Which of 10 crystals of space group P-4m2 has an effective electron mass of 0.417 mₑ, within 0.010 mₑ? We answer this by calculating one candidate at a time with PBE+D3(BJ) in VASP 6.6.1.

Earlier calculations already give the band gap for every candidate. These values are collected in the following table.

```
candidate  band gap (eV)
GaInP2               1.0
AlBN2                3.1
CdHgCl4              1.9
CaHgCl4              1.4
LiAlBr4              0.7
MgHgI4               1.8
CdHgI4               1.5
SiGeS4               1.4
HgIF                 0.5
CdHgBr4              1.7
```

Among crystals of space group P-4m2, a larger band gap mostly goes with a larger effective electron mass, as earlier results show. We use this to choose which candidate to calculate.

1. We begin with CaHgCl4. Result: 0.367 mₑ.
2. That is too low, so a crystal with a larger band gap is next: CdHgBr4, with a band gap of 1.7 eV. It gives 0.290 mₑ.
3. Against expectation, the value for CdHgBr4 moved away from the target. We keep in mind that the band gap is only a rough guide and carry on. We are below the target and go to a larger band gap: the calculation for AlBN2, with a band gap of 3.1 eV, yields 0.423 mₑ.

That meets the target of 0.417 mₑ, so the search stops with this crystal.